# Matching a target volume per atom within a set of crystals that contain zirconium

The question is which of 11 crystals that contain zirconium has a volume per atom of 9.87 Å³, within 0.70 Å³. The volume per atom is calculated for one candidate at a time with PBE in VASP. As a guide, the mean atomic mass of all candidates is listed here.

| candidate | structure | mean atomic mass (u) |
|---|---|---|
| ZrB2 | I4_1md | 37.61 |
| ZrNbP2 | P6/mmm | 61.52 |
| Zr3TiN4 | Pm-3m | 47.20 |
| ZrAl2N3 | P-6m2 | 31.20 |
| Zr2Cl | Pn-3m | 72.63 |
| Zr3AlN3 | P6_3/m | 48.95 |
| Zr3C2 | Cmmm | 59.54 |
| Zr2Br | I4/mmm | 87.45 |
| Zr2B3 | R-3c | 42.98 |
| Zr7B | R-3m | 81.17 |
| La2Zr2O | P4/mmm | 95.25 |

To choose the next candidate, it helps that for crystals that contain zirconium a higher mean atomic mass has mostly gone with a larger volume per atom in earlier results.

1. The first candidate, Zr3AlN3, gives 13.30 Å³.
2. Since the result is too high, I moved to a crystal with a lower mean atomic mass, namely ZrB2 (37.61 u), which gives 10.61 Å³.
3. Drawing a straight line through the last two points, the target corresponds to a mean atomic mass near 34.49 u. The nearest remaining crystal is ZrAl2N3 (31.20 u), which gives 10.10 Å³.

This crystal matches the target within tolerance, which ends the search.